Which of the crystals that contain niobium has the wanted maximum zone-centre phonon frequency without LO shift?

Exercise: which of 13 crystals that contain niobium has a maximum zone-centre phonon frequency without LO shift of 603 cm⁻¹, within 20 cm⁻¹? The maximum zone-centre phonon frequency without LO shift is calculated with SevenNet-l3i5 in SevenNet, one candidate at a time. For every candidate we already know the mean atomic mass. The table gives it.

| candidate | structure | mean atomic mass (u) |
|---|---|---|
| ZrNb2Co7Mo3 | R3m | 75 |
| ZrNbPb2O6 | I4mm | 69 |
| Li2NbBiO6 | P4/m | 41 |
| NbCrC | P4/nmm | 52 |
| Ti4NbN5 | C2/m | 35 |
| Ba2YNbO6 | P4/mmm | 55 |
| ZrNbPb2O6 | Pmm2 | 69 |
| Ca2NbRuO6 | P4/mmm | 37 |
| TiNbO4 | Pmn2_1 | 34 |
| NbV3O8 | Cmmm | 31 |
| TiNb3Ru4 | Cmmm | 91 |
| NbMoN2 | P-6m2 | 54 |
| YNbSi2O8 | I-4 | 30 |

Among crystals that contain niobium, a higher mean atomic mass mostly goes with a lower maximum zone-centre phonon frequency without LO shift. This is known from earlier results, and it guides our choice.

The first candidate is Ti4NbN5. Its maximum zone-centre phonon frequency without LO shift comes out as 581 cm⁻¹.

The result lies below the target. So we turn to NbV3O8, which has a lower mean atomic mass of 31 u. Its value is 768 cm⁻¹.

By a linear estimate, the target needs a mean atomic mass of about 35 u. The nearest crystal left is TiNbO4, with 34 u. Its value is 605 cm⁻¹.

This crystal is the one we were looking for.